The question addressed here is the thickness of a film with (11-20) faces needed for the electron affinity of LiAlO2 (R-3m) to reach 1.791 eV within 0.007 eV. It is answered by r2SCAN calculations run in the unnamed plane-wave code. Calculations are available only at 5.6, 8.4, 11.2 and 14 Å.

Beginning at 8.4 Å, the calculation returns 1.850 eV. This is too high, and a single run does not show which direction lowers it, so a second run is made at 14 Å. It gives 1.777 eV. Since the results at 8.4 Å and 14 Å bracket the target, 11.2 Å is chosen next. The value there is 1.794 eV. The value falls within the tolerance, which ends the search after three runs.